# Finding the strain along [100] under uniaxial stress at which Sn2SeS3 (Imm2) reaches a target volume per atom

We sought the strain along [100] under uniaxial stress at which the volume per atom of Sn2SeS3 (Imm2) reaches 23.531 Å³, within 0.030 Å³, using PET-OMAD-S calculations in UPET 0.3.1. Within this study, runs can be made at -2.4, -1.2, 0, +1.2 and +2.4 % and at no other setting.

Our initial setting of 0 % gives 23.693 Å³. At this stage the result was too high. It is known that stretching a crystal usually gives it more volume, so -2.4 % was chosen next, giving 23.350 Å³. At -1.2 %, the setting closest to the linear estimate of -1.1 %, the result is 23.519 Å³. Since this result is within the tolerance, no further runs were needed. In total, the search took three runs.